### Search for a wanted refractive index among crystals of four elements

We look for a crystal with a refractive index of 3.06, within 0.01, among 11 crystals of four elements. Candidates are calculated one at a time with r2SCAN, using the unnamed code. For each candidate, the band gap has been calculated before. These values are collected in the table below.

| candidate | structure | band gap (eV) |
|---|---|---|
| BaCaTi2O6 | Amm2 | 2.59 |
| BaZnSO | Cmcm | 2.69 |
| Na3Y3Se5S | Cm | 2.34 |
| Al2Ga2As3P | P-4m2 | 1.59 |
| NaYSeS | Cm | 2.47 |
| YV2GaO8 | I-4 | 2.26 |
| Ba2LaNbO6 | C2/m | 3.62 |
| HfTiGe2O8 | Immm | 2.02 |
| Be2InCuS4 | I-42m | 2.06 |
| Na3SbSe2S2 | Fmm2 | 1.87 |
| Ba2ZrPbO6 | Fm-3m | 2.79 |

The selection is guided by a trend seen in earlier results for crystals of four elements: a larger band gap mostly comes with a lower refractive index. A first calculation for HfTiGe2O8 gives a refractive index of 2.20. This is too low, so the next candidate has a smaller band gap: Al2Ga2As3P, whose band gap is 1.59 eV. It gives 3.06. The result lies within the tolerance, which makes this the crystal the search set out to find.